Setting the volume per atom of V (bcc) by varying the share of V replaced by Zr

We seek the share of V replaced by Zr at which V (bcc) has a volume per atom of 18.59 Å³. A deviation of 0.50 Å³ is accepted. The volume per atom is calculated with SevenNet-0, using SevenNet 0.13.0. Runs are possible at 0, 25, 50, 75 and 100 %, and at no other setting.

We begin at 100 %. The result is 23.07 Å³. The value from the first run is too high. That run used the outermost setting, so nothing lies further in that direction. We therefore turn to 75 %, and obtain 20.67 Å³. A straight line through the two latest results suggests about 53 %. Since 50 % is the nearest setting, we run there. It gives 18.31 Å³. The target of 18.59 Å³ is thus met. The search required three runs.